## Search for the biaxial strain in the (0001) plane that gives Al2O3 (R-3c) the wanted mean nearest-neighbour distance

Calculations with PBE (CP2K 2026.2) were used to establish which biaxial strain in the (0001) plane brings the mean nearest-neighbour distance of Al2O3 (R-3c) to 1.8744 Å, with a tolerance of 0.0020 Å. Runs are restricted to -3.6, -2.4, -1.2 and 0 %.

The search begins at -1.2 %, where the result is 1.8611 Å. So far the result is too low, and stretching a crystal usually moves its atoms apart. The search therefore moves to 0 %, where the value is 1.8749 Å. That is close enough to 1.8744 Å, and the search concludes after two runs.